Goal of this search: a minimum direct gap of 1.610 eV for MoS2 (P6_3/mmc), with a tolerance of 0.008 eV. The setting varied is biaxial strain in the (0001) plane. Calculations use LDA in PySCF. All structures come from an earlier relaxation with PBE+D3(BJ). We may pick from -0.5, 0, +0.5 and +1 %. No other setting can be run.

We start at 0 %. The result is 1.725 eV.

The result is too high. One run says nothing about direction. So −0.5 % is tried. The result is 1.783 eV.

A straight line through the last two runs reaches the target near +0.99 %. The closest available setting is +1 %. It gives 1.615 eV.

The result matches 1.610 eV within the tolerance. We stop here.